Tuning of the lattice parameter c of YScAlN3 (Imm2) by pressure

At which pressure does the lattice parameter c of YScAlN3 (Imm2) come to 9.542 Å, within 0.008 Å? This is answered by BLYP calculations carried out in VASP. Only 0, 4, 8 and 12 GPa are supported as settings for new runs.

Starting at 0 GPa, the result is 9.603 Å.

It is known that pressure usually shortens the lattice parameters. With the current value too high, 4 GPa was therefore chosen next, and 9.543 Å was obtained.

The target of 9.542 Å is thus met within the tolerance, and the search is concluded after two runs.